Density among crystals of space group P3m1

Search across 14 crystals of space group P3m1. Target density: 7.670 g/cm³ ± 0.200 g/cm³. Each candidate is run with MACE-MPA-0 in MACE 0.3.16. Mean atomic mass is already known for all candidates:

```
candidate    mean atomic mass (u)
CdSiSeC                     57.87
Si5Pb                       57.94
CoNi2Cu                     59.97
MnCoPd                      73.43
KYMgH6                      17.60
Be2CdHgS4                   57.41
Hf3Al2MoN2                  89.17
Hg2TeSe                    151.94
AlGa4InN6                   42.06
Al2Ni2Cu                    46.98
CoNi2Pd3Si3                 64.43
Si5Ge5C2                    43.97
Sc3ZrGaIn                   68.44
ZrHfTiN3                    59.93
```

Earlier results on crystals of space group P3m1 show a trend: where mean atomic mass is higher, density is mostly higher. Candidates are chosen with this in mind.

Be2CdHgS4 is run first and gives 4.744 g/cm³. Result too low. Next candidate Hf3Al2MoN2, mean atomic mass 89.17 u, higher than before. Result 9.892 g/cm³. A straight line through the last two results puts the target at a mean atomic mass of about 75.46 u. Closest remaining: MnCoPd (73.43 u), giving 9.007 g/cm³. The result is above target, so CdSiSeC, with a lower mean atomic mass of 57.87 u, is next. It gives 4.834 g/cm³. Straight-line estimate for mean atomic mass: 68.44 u. Of the remaining crystals, Sc3ZrGaIn (68.44 u) comes closest. Result 5.225 g/cm³. After five runs, the search stops here. The trend in the results and the search rule place the wanted mean atomic mass between 68.44 u and 73.43 u, and no untried crystal has a value there. The nearest was MnCoPd's, at 9.007 g/cm³.